At which thickness of a film with (001) faces does the electron affinity of Li4PH (I4_1/a) reach 1.928 eV, within 0.010 eV? We answer this with PBEsol calculations in GPAW. We can only run the calculations at 6, 9, 12.1 and 15.1 Å.

Starting at 9 Å yields 1.984 eV.

The value is too high, but the direction is not yet known. A second run at 12.1 Å gives 2.100 eV.

The value moved the wrong way, so we try 6 Å on the other side. The result is 1.926 eV.

That matches 1.928 eV within the tolerance, and the search is done.